Task: find the share of Ge replaced by Si at which the density of Li9Ge4 (P6_3/mmc) reaches 2.3 g/cm³, within 0.1 g/cm³. Calculations use PW91 in SIESTA. Runs can only be made at the following settings: 0, 37.5, 62.5, 87.5 and 100 %.

A first run at 62.5 % gives a value of 2.0 g/cm³.
Since the value is too low and one run does not show the trend, the next run is at 37.5 %. Result: 2.3 g/cm³.
The search ends here, since the result is close enough to the target. Total: two runs.